Which of 11 films with (110) faces that contain tantalum has a surface energy of 2.411 J/m², within 0.080 J/m²? To find out, we calculate the surface energy of one candidate after another with PBE in CP2K 2026.2. The following table lists the mean nearest-neighbour distance of each candidate, taken from earlier calculations.

| candidate | crystal structure | film | mean nearest-neighbour distance (Å) |
|---|---|---|---|
| Ta2O5(110) | Cmmm | 11.0 Å | 1.8973 |
| TaAlO4(110) | C2/m | 3.6 Å | 1.8467 |
| TaNbMo2(110) | Heusler | 4.5 Å | 2.6531 |
| TaAsP(110) | C2/m | 12.3 Å | 2.5538 |
| TiTaRu2(110) | P4/mmm | 4.4 Å | 2.5643 |
| TaW3(110) | Fm-3m | 9.0 Å | 2.7027 |
| TaAs(110) | I4_1md | 4.9 Å | 2.6065 |
| TaNbC2(110) | P4/mmm | 6.7 Å | 2.1612 |
| TaBiO4(110) | I4_1/amd | 10.5 Å | 1.9281 |
| Ta(110) | bcc | 13.9 Å | 2.8116 |
| LaTaO4(110) | C2/m | 7.7 Å | 1.9756 |

Among films with (110) faces that contain tantalum, a larger mean nearest-neighbour distance has mostly gone together with a higher surface energy in earlier results. The search uses this as a guide.

1. The search begins with Ta2O5(110). Its calculated surface energy is 0.601 J/m².
2. The result lies below the target. We therefore move to a larger mean nearest-neighbour distance and calculate TaAs(110) (2.6065 Å), which yields 1.482 J/m².
3. Since the value is too low, the next candidate is Ta(110), with a larger mean nearest-neighbour distance of 2.8116 Å. Its result is 2.440 J/m².

Since this is within the tolerance of the target, no further crystals need to be examined.